This part of the data set records a search for the biaxial strain in the (10-10) plane that brings the volume per atom of Li7NbO6 (R3) to 9.504 Å³, to within 0.020 Å³, using calculations with PBEsol in VASP 6.6.1. Calculations in this data set can be run only at 0, +1, +2 and +3 %, and no intermediate settings are available.

The search begins at 0 %, where the result is 9.152 Å³. The result up to here was too low. Given that stretching a crystal usually gives it more volume, the appropriate next setting was +2 %, and it gave 9.382 Å³. A straight line through the last two runs reaches the target at about +3.1 %. The nearest available setting is +3 %, and the run there gives 9.504 Å³. This is within the tolerance of the target, so the search ended here after three runs.